# Target minimum direct gap of CdGeN2 (Pna2_1) and the corresponding thickness of a film with (010) faces

For CdGeN2 (Pna2_1), the thickness of a film with (010) faces that brings the minimum direct gap to 1.84 eV within 0.02 eV was sought through calculations with r2SCAN in the unnamed plane-wave code. The settings available for the runs are limited to 3.4, 6.9, 10.3 and 13.7 Å.

Initially, a value of 1.62 eV was obtained at 6.9 Å. As the value was too low and the direction of change was not yet known, a second run was made at 13.7 Å. It gave 1.42 eV. Since the last step led away from the target, the setting was changed to 3.4 Å, on the other side, yielding 1.84 eV. The value agrees with the target of 1.84 eV within the tolerance, and the search was therefore stopped after three runs.